Using LDA in CP2K, we search for the pressure that brings the band gap of Al2GaInN4 (P-6m2) to 1.323 eV, accepting any result within 0.008 eV. The crystal structures were relaxed beforehand with r2SCAN, a different method from the one used for these values. We can run the calculation at 0, 2, 4, 6 and 8 GPa, but not at settings between these values.

The first run, at 2 GPa, gives 1.365 eV. That is too high, and one run does not tell us which way to go, so we made a second run at 4 GPa. It gives 1.407 eV. A linear estimate from the two most recent runs gives about 0.0 GPa. The nearest available setting is 0 GPa, which yields 1.322 eV. This result is inside the tolerance, so the search is complete.